The question here is at which biaxial strain in the (001) plane the density of GaAl3N4 (P-43m) reaches 3.95 g/cm³, within 0.01 g/cm³. We answer it with calculations using PBE in GPAW. Calculations are available only at the following settings: -3, -2, -1 and 0 %.

Starting at 0 %, we obtain 3.87 g/cm³.

The value so far is too low. Since stretching a crystal usually lowers its density, the next run moves to -2 %, which gives 3.95 g/cm³. With this result the target of 3.95 g/cm³ is met, and the search ends.